Here is how I looked for the biaxial strain in the (010) plane that brings the volume per atom of Ag3PO4 (C2/c) to 14.353 Å³, within 0.020 Å³. All runs used PBE in VASP 6.6.1. Keep in mind that the calculations can only be done at -2, -1, 0, +1 and +2 %.

Starting at -2 %, the calculation gave 14.257 Å³. With the current value too low, and given that stretching a crystal usually gives it more volume, the sensible next step was -1 %. It produced 14.365 Å³. This lands close enough to the target of 14.353 Å³, and the search ended after two runs.